The aim was to identify, among 16 crystals that contain boron, a crystal whose band gap equals 3.402 eV to within 0.080 eV. Calculations at the PBE level were run with GPAW for one candidate at a time. Structural relaxation had been performed with rev-vdW-DF2 before the calculations reported here.

For all candidates, the mean atomic mass was known beforehand. The values are given below.

\begin{tabular}{lrr}
\hline
candidate & structure & mean atomic mass (u) \\
\hline
B2CS & P3m1 & 16 \\
BN & Fmm2 & 12 \\
B2TeC & P3m1 & 40 \\
BSbN2 & P-62m & 40 \\
B2AsN & P-6m2 & 28 \\
InB5Sb2N4 & Cm & 39 \\
B2PN & P3m1 & 17 \\
AlB3P4 & Pmm2 & 23 \\
Ga2B2PN3 & P-6m2 & 29 \\
In2B2PN3 & P-6m2 & 41 \\
B2SeC & R3m & 28 \\
InB7N8 & Amm2 & 19 \\
Al3InB2N6 & Cm & 25 \\
Ga2B2AsN3 & Pmm2 & 35 \\
AlBN2 & P-3m1 & 16 \\
ScB7N8 & Amm2 & 15 \\
\hline
\end{tabular}

For crystals that contain boron, it was found earlier that the band gap is mostly smaller where the mean atomic mass is higher. This trend is used in selecting candidates.

The first candidate was In2B2PN3, for which a band gap of 0.000 eV was obtained.

A result below the target was obtained, so BN was selected, having a lower mean atomic mass of 12 u. The calculation gave 3.426 eV.

This crystal is therefore the one that was sought, and the search is ended.